**Finding a target volume per atom among crystals of space group P4/mmm**

The task is to find, among 12 crystals of space group P4/mmm, a crystal with a volume per atom of 11.9 Å³, within 0.7 Å³. Candidates are calculated one after another with PBE in the unnamed plane-wave code. The table below lists the candidates together with their mean atomic mass, which is already known.

```
candidate,mean atomic mass (u)
Sc2SO,34
AlBO2,17
ZrTi3C4,35
W3MoGe8,102
Mg2Ti3O3,30
GaCuSe2,73
Zn2Si3N,38
CsTa,157
ScSi2,34
CoNi3Si8,38
SbSe2,93
AgPtBr5,100
```

Since earlier results for crystals of space group P4/mmm show that a higher mean atomic mass mostly comes with a larger volume per atom, the candidates are chosen with this in mind.

The search opens with Zn2Si3N. Its volume per atom is 18.1 Å³. Since the value lies above the target, AlBO2 follows, with its lower mean atomic mass of 17 u. It yields 9.1 Å³. According to a straight line through the last two points, the target lies at a mean atomic mass of about 24 u. The remaining candidate closest to this is Mg2Ti3O3 (30 u), giving 12.4 Å³. With this value the target of 11.9 Å³ is met within the tolerance, and this crystal is taken as the one sought.